**Finding the share of Zr replaced by Sn at which Zr3HfO8 (C2/m) reaches the wanted lattice parameter a**

I wanted to find the share of Zr replaced by Sn at which Zr3HfO8 (C2/m) has a lattice parameter a of 9.59 Å (tolerance 0.01 Å), so I ran GPAW 26.7.0 with PBEsol at several settings. Of all the settings, only 0, 33.3, 66.7 and 100 % are open to me for runs.

The first calculation was at 0 %. It came out at 9.68 Å. The value from my first run was too high, and that run had used the last setting available in that direction. That left one side only, so I tried 33.3 % and got 9.65 Å. A straight line through the last two runs reaches the target at about 100 %. The nearest setting I could use was 100 %, and it gave 9.56 Å. The last two runs, joined by a straight line, point to about 78 %. I went with 66.7 %, the closest I could do, which gave 9.59 Å. Close enough to the target, so I stopped here.